Our task is to locate the pressure that brings the mean nearest-neighbour distance of Zn2CdP2 (P-42m) to 2.3868 Å, within 0.0060 Å, by means of PBEsol calculations in Quantum ESPRESSO 7.5. Runs may be carried out at 0, 5, 10 and 15 GPa, and at no other settings.

The first run, at 0 GPa, gives 2.4765 Å. We know from physics that pressure usually brings the atoms closer together. With the present value too high, the appropriate next setting is 5 GPa, and the calculation there gives 2.4281 Å. From a linear estimate based on the last two runs, the target should be reached at about 9.3 GPa. The run at 10 GPa, the nearest possible setting, gives 2.3906 Å. The result therefore meets the target within the tolerance. In total, three runs were needed.